Finding the biaxial strain in the (11-20) plane at which BaO (NiAs type) reaches a set mean nearest-neighbour distance

At which biaxial strain in the (11-20) plane does the mean nearest-neighbour distance of BaO (NiAs type) reach 2.66 Å, within 0.01 Å? LDA calculations in SIESTA answer this. The accessible settings are limited to -2.4, -1.6, -0.8 and 0 %.

Run one, at 0 %: 2.70 Å.

The value so far is too high. Since stretching a crystal usually moves its atoms apart, the next run uses −1.6 %, which gives 2.66 Å.

That result meets the target of 2.66 Å within the tolerance. The search stops after two runs.